# Finding the strain along [100] under uniaxial stress at which Si3GeC2 (Cmc2_1) reaches a given band gap

At what strain along [100] under uniaxial stress does the band gap of Si3GeC2 (Cmc2_1) reach 1.92 eV, to within 0.01 eV? We answer this with calculations using HSE06 in VASP 6.6.1. In this exercise the calculations can be carried out only at the settings -0.5, 0, +0.5 and +1 %, so the answer must be chosen from among these values.

At +1 %, the starting point, the result is 1.72 eV.

The value from the first run, made at an extreme setting, is too low. Because no setting lies further out on that side, the search must turn toward the others, and the next run, with 0 %, gives 1.86 eV.

From a linear estimate through the last two runs, the target should lie near −0.43 %. The closest setting on offer is −0.5 %, which gives 1.92 eV.

This falls within the tolerance, and with it the search ends after three runs in all.